The aim is the biaxial strain in the (0001) plane at which the volume per atom of Si5Ge6Sn (P3m1) comes to 24.3 Å³, within 0.1 Å³. The runs use GFN1-xTB in tblite 0.8.0. No setting other than -1.5, 0, +1.5 and +3 % can be run.

The search starts at 0 %, which gives 23.8 Å³.

It is known that stretching a crystal usually gives it more volume. The value so far is too low, so the search continues with +3 %, which yields 24.9 Å³.

By a linear estimate the target lies at about +1.4 %. The run at +1.5 %, the nearest setting, gives 24.3 Å³.

This matches the target within the tolerance. The search ends here, after three runs.